This section determines the biaxial strain in the (001) plane required for BN (zinc blende) to reach a maximum zone-centre phonon frequency without LO shift of 1002.4 cm⁻¹ within 4.0 cm⁻¹. All runs were performed in VASP at the PBE level. Runs can be carried out at -2, -1, 0, +1 and +2 % and at no other settings.

Starting at 0 % gave 1028.0 cm⁻¹. A value above the target was obtained, and one run alone gives no direction, so +2 % was tried next, with the result 1001.6 cm⁻¹. With this result inside the tolerance, the search was concluded after two runs. If exactly 1002.4 cm⁻¹ is required, interpolation between the runs gives a setting of about +1.94 %.